The aim was to find which of 10 crystals that contain antimony had a band gap of 0.429 eV, within 0.050 eV. The band gap was calculated for one candidate at a time with optB88-vdW in SIESTA. Before these calculations, the structures were relaxed with PBE+D3(BJ). The table below gives the known mean atomic mass of every candidate.

```
candidate,structure,mean atomic mass (u)
BiSbTeSe2,R3m,123
MgSiSb2,R3m,74
Al3Ga3Sb2N4,Amm2,49
GaSb3Te3Se3,P3m1,105
Sb2SeSI2,Pmn2_1,101
NbSbSe4,P2/m,88
Sb2As2Te5Se,R3m,111
Sr2CaFe2Sb2O8,I4/mmm,47
Sb2TeSe2,R3m,106
SbAsSeSI2,P2_1,94
```

The choice of candidates followed a trend seen in earlier results for crystals that contain antimony: where the mean atomic mass was higher, the band gap was mostly larger as well.

1. For Sb2As2Te5Se, the first candidate, the result was 0.183 eV.
2. The result lay below the target. The next candidate, BiSbTeSe2, had a higher mean atomic mass (123 u) and gave 0.396 eV.

The match was found here, after two runs.